Using PET-OMAD-S as run in UPET, calculations are performed for WMo5N6 (C2/m) at several values of the strain along [010] under uniaxial stress until its transverse strain lies within 0.06 % of -0.57 %. It should be kept in mind that the runs are restricted to the settings -2, -1, +1 and +2 %.

The first calculation, at -2 %, gives 0.56 %. So far the value is too high. Since a crystal that is stretched in one direction usually shrinks across it, the next setting should lie on the side that corrects this, and -1 % was chosen. It gave 0.29 %. A linear estimate from the last two points puts the target at roughly +2.2 %. The next run is therefore made at +2 %, the nearest available setting, and gives -0.59 %. This is close enough to the target to end the search, which took three runs in total.